# Searching crystals of the CsCl type for a given elastic constant C44

Here the aim is to find, among 11 crystals of the CsCl type, one with an elastic constant C44 of 59.98 GPa, within 2.00 GPa. The calculations use SevenNet-0 in SevenNet 0.13.0 and cover one candidate at a time. Earlier calculations give the mean nearest-neighbour distance for every candidate. They are listed below.

```
candidate  mean nearest-neighbour distance (Å)
ThGd                                    3.4592
FePd                                    2.6450
InRh                                    2.8076
HfRu                                    2.8124
CuPd                                    2.6116
AlCo                                    2.4725
ScAg                                    2.9839
ZrRu                                    2.8428
MgAu                                    2.8641
GdAg                                    3.1893
TiRu                                    2.6722
```

Among crystals of the CsCl type, the mean nearest-neighbour distance and the elastic constant C44 mostly move in opposite directions. So a larger mean nearest-neighbour distance points to a lower elastic constant C44. This guides the next choice.

The first candidate is ScAg. Its elastic constant C44 comes out as 21.78 GPa. This falls short of the target. The next crystal, CuPd, has a smaller mean nearest-neighbour distance of 2.6116 Å. Its result is 77.89 GPa. A straight line through the last two results puts the target at a mean nearest-neighbour distance of about 2.7304 Å. Of the candidates left, TiRu comes nearest, at 2.6722 Å. It gives 47.02 GPa. A linear estimate from the last two results places the target near a mean nearest-neighbour distance of 2.6468 Å. The closest remaining candidate is FePd (2.6450 Å). It gives 60.50 GPa. This crystal is the one sought. The search took four runs.